Here the aim was a density of states near the Fermi level of 1.54 states/eV per atom, within 0.04 states/eV per atom, among 9 crystals of space group Cmmm that contain tantalum. Each candidate was calculated in turn at the r2SCAN level in GPAW. The mean nearest-neighbour distance of each candidate, known from earlier calculations, is listed in the following table.

```
candidate  mean nearest-neighbour distance (Å)
TiTa3                                     2.85
Ta3V                                      2.71
Ta3Ga                                     2.78
TaW                                       2.78
TaCr                                      2.60
TaAl3                                     2.73
TaMo                                      2.75
ZrTa2NbN4                                 2.21
TaNbO4                                    2.01
```

In earlier results for crystals of space group Cmmm that contain tantalum, those with a larger mean nearest-neighbour distance were mostly found to have a higher density of states near the Fermi level, and the candidates were selected accordingly.

With TaCr as the first candidate, the density of states near the Fermi level is 0.82 states/eV per atom. With the value below the target, we turned to TiTa3, whose mean nearest-neighbour distance is larger at 2.85 Å, giving 1.53 states/eV per atom. Accordingly, this is the crystal being sought, found after two runs.